We wish to know the share of Se replaced by S at which the band gap of BaSe2 (C2/c) comes to 1.37 eV, give or take 0.05 eV. Calculations with LDA, carried out in the unnamed plane-wave code, will settle the question. Runs are available at 0, 25, 62.5, 87.5 and 100 % only, so the answer must be sought among these settings.

The opening run is made at 0 %, and it returns 0.42 eV. With the first run made at a limit of the range and its value too low, settings on only one side are left for consideration. 62.5 % is selected next. The result is 0.91 eV.

We moved in the right direction but fell short, and the next run is therefore at 100 %. It yields 1.36 eV. The value is now close enough to 1.37 eV, and no further runs are needed.